The question was which of 10 crystals that contain aluminium has a formation energy of −1.058 eV/atom, to within 0.030 eV/atom. I calculated the formation energy for one candidate at a time with PBEsol in Quantum ESPRESSO.

From earlier calculations, the mean nearest-neighbour distance of each candidate is as follows:

```
candidate	structure	mean nearest-neighbour distance (Å)
Al3NiCu2	P-3m1	2.50
Al3Pd2	P-3m1	2.53
VAlFe2	Heusler	2.44
AlGaIn2SbAs3	Cm	2.55
Al5SbAs4	R3m	2.48
AlCdCuHgSe4	I-4	2.46
CrAlRu2	Heusler	2.56
Al4GaInN6	P3m1	1.91
ScAl2B3N6	P31m	1.65
AlGa5Sb6	P31m	2.64
```

Among crystals that contain aluminium, a larger mean nearest-neighbour distance usually goes with a higher formation energy, at least in earlier results. That steered which candidates I picked.

The search began with CrAlRu2, giving −0.309 eV/atom. Since the result is above the target, I picked Al4GaInN6, whose mean nearest-neighbour distance is smaller, at 1.91 Å. It came out at −1.046 eV/atom. So this is the crystal in question, and the search ended after two runs.